### Finding the right biaxial strain in the (001) plane for a chosen volume per atom in ZnCdTe2 (Cm)

At which biaxial strain in the (001) plane does the volume per atom of ZnCdTe2 (Cm) reach 31.0 Å³, to within 0.1 Å³? Calculations with bond-order in LAMMPS 22 Jul 2025 can answer that. Runs are possible at -3, -1.5, 0, +1.5 and +3 %, and at no other settings.

Starting at −3 %, the calculation gives 29.6 Å³. It is well established that stretching a crystal usually gives it more volume. Given that the current value is too low, 0 % is the natural next choice, and it yields 30.6 Å³. Going by a straight line through the last two runs, the target should be near +1.2 %. The nearest setting, +1.5 %, produces 31.1 Å³. With that, the target of 31.0 Å³ is met within the tolerance after three runs.

Here are all of those runs side by side, in the order in which they were carried out.

```
strain (%)  volume per atom (Å³)
−3                          29.6
0                           30.6
1.5                         31.1
```